Which of 11 crystals that contain hafnium has a mean nearest-neighbour distance of 2.560 Å, to within 0.030 Å? We calculate the mean nearest-neighbour distance with PBE in SIESTA, one candidate at a time. Before any calculation, we already know the mean atomic mass of each candidate, as listed below.

\begin{tabular}{lrr}
\hline
candidate & structure & mean atomic mass (u) \\
\hline
BaZrHfSnO6 & Fmm2 & 62.2 \\
ZrHfSe4 & P2\_1/c & 97.6 \\
HfGe2N4 & R3m & 54.3 \\
HfVS4 & P-4m2 & 59.6 \\
ZrHfTa2Si4 & Pm & 93.0 \\
ZrHfGe2O8 & P2 & 45.2 \\
HfSiS & P4/nmm & 79.5 \\
Sr2ZrHfO6 & I4/m & 54.1 \\
CaHf2PbO6 & P4/mmm & 70.0 \\
HfTiO4 & Pnc2 & 48.4 \\
HfTiN2 & R3m & 63.6 \\
\hline
\end{tabular}

For crystals that contain hafnium, earlier results suggest that mean atomic mass and mean nearest-neighbour distance mostly rise together. A candidate with a higher mean atomic mass is therefore likely to have a larger mean nearest-neighbour distance, and we choose accordingly. We begin with HfTiN2, for which the calculation gives 2.035 Å. We fall short of the target, so the next candidate is ZrHfTa2Si4, with a higher mean atomic mass of 93.0 u. Its result is 2.553 Å. This crystal meets the requirement, which completes the search.